For In2AsP (Cm), which share of In replaced by Al gives a Poisson's ratio of 0.2668, within 0.0008? I find out by running PET-OMat-S calculations in UPET. Keep in mind that the calculations cover just 16.7, 66.7, 83.3 and 100 %. Values in between were not computed.

I begin with 100 %, which yields 0.2578.

Too low on the first run, at a setting that cannot be pushed further: so the remaining candidates all lie on one side. The next run uses 66.7 % and gives 0.2667. That is within the tolerance, which ends the search.